**Finding the pressure at which Si4GeC5 (Cm) reaches a given mean nearest-neighbour distance**

I looked for the pressure at which the mean nearest-neighbour distance of Si4GeC5 (Cm) comes to 1.9057 Å, within 0.0020 Å, using GFN1-xTB in tblite 0.8.0. Runs are possible only at 0, 4, 8 and 12 GPa.

At 0 GPa, the first run gives 1.9385 Å. The value so far is too high. Since pressure usually brings the atoms closer together, the next run was 4 GPa, which gave 1.9265 Å. Drawing a straight line through the last two results puts the target near 10.9 GPa. I ran the nearest setting, 12 GPa, and got 1.9051 Å. That is within the tolerance of the target, so the search ends here.